**ScNbI2N2 (P-6m2): finding the strain along [0001] under uniaxial stress that gives the wanted volume per atom**

At which strain along [0001] under uniaxial stress does the volume per atom of ScNbI2N2 (P-6m2) come to 19.17 Å³, within 0.01 Å³? We run PBE+D3(BJ) calculations in VASP to find out. We restrict the search to -1.5, -1, -0.5 and 0 %, since the setup allows runs at these settings only.

We begin with a run at 0 %, which gives 19.38 Å³. The last run leaves the value too high. It is known that stretching a crystal usually gives it more volume. Accordingly, the next run takes -1 %, giving 19.24 Å³.

A linear estimate from the last two runs puts the target near -1.50 %. We run the nearest available setting, -1.5 %, and get 19.17 Å³. This is within the tolerance, so the search ends.